The question is at which biaxial strain in the (100) plane the volume per atom of W3Mo2 (Fmmm) reaches 15.58 Å³, within 0.03 Å³. I answer it with PET-OMAD-S calculations in UPET 0.3.1. I can run the calculation at -3.6, -2.4, -1.2 and 0 % and at no other setting.

The first run, at -2.4 %, gives 15.18 Å³. Status: the value is too low. From physics, stretching a crystal usually gives it more volume. I therefore ran -1.2 % next, which returned 15.37 Å³. A straight line through the last two runs reaches the target at about +0.1 %. The nearest available setting is 0 %, which gives 15.57 Å³. This is close enough to the target of 15.58 Å³, and the search ends after three runs.